The aim is to find the biaxial strain in the (0001) plane that brings the minimum direct gap of Sc3GaN4 (R-3m) to 1.12 eV within 0.02 eV. We calculate this with PBEsol in ABINIT 10.8.3. We compute this quantity only at -3.6, -2.4, -1.2 and 0 %.

The search begins at −1.2 %, which yields 1.38 eV.

A second run at −2.4 % gives 1.26 eV. It is needed because the first value is too high and one run does not show which way to move.

A linear estimate from the last two runs puts the target near −3.8 %, so we run at −3.6 %, the closest available setting, and obtain 1.13 eV.

This result lies within the tolerance, and the search ends.